Among 12 crystals of three elements, we looked for one with a minimum direct gap of 3.916 eV, within 0.100 eV. The minimum direct gap was calculated with HSEsol in the unnamed code, candidate by candidate. We did not relax the structures here. That had been done earlier with PBE+D3(BJ).

The table below lists the known mean atomic mass of each candidate.

| candidate | mean atomic mass (u) |
|---|---|
| PtSnS4 (C2/m) | 73.7 |
| HfTiO4 (P-3m1) | 48.4 |
| CeSO (P3m1) | 62.7 |
| Nb2Mo2O11 (R-3m) | 36.9 |
| Hf2Se3S (P3m1) | 104.3 |
| Sb2Te2S (R3m) | 106.2 |
| AgBiO2 (P4mm) | 87.2 |
| Mo2Se3S (P-6m2) | 76.8 |
| W2Se3S (P-6m2) | 106.1 |
| NaInBr4 (P3m1) | 76.2 |
| La2I3Cl3 (Amm2) | 95.6 |
| AlB5N6 (P-6m2) | 13.8 |

Among crystals of three elements, a higher mean atomic mass had mostly gone with a smaller minimum direct gap in earlier results. We used this to choose.

1. First came Sb2Te2S. Its minimum direct gap was 0.671 eV.
2. The result was below the target. We chose AlB5N6, whose mean atomic mass was lower at 13.8 u. It gave 3.933 eV.

The crystal matched the target. We stopped here.